Tuning the lattice parameter a of BiSbTe3 (P2/m) by pressure

The aim was to find the pressure at which the lattice parameter a of BiSbTe3 (P2/m) came to 7.53 Å, within 0.01 Å. The runs used SCAN+rVV10 in VASP. Only a fixed set of settings was available for the simulations: 0, 0.5, 1 and 1.5 GPa.

The initial run was made at 0.5 GPa and gave 7.51 Å. With the current value too low, the search drew on a basic fact: pressure usually shortens the lattice parameters. Following it, the next run was made at 0 GPa and gave 7.53 Å. At 0 GPa, with 7.53 Å, the target of 7.53 Å was met. The search took two runs.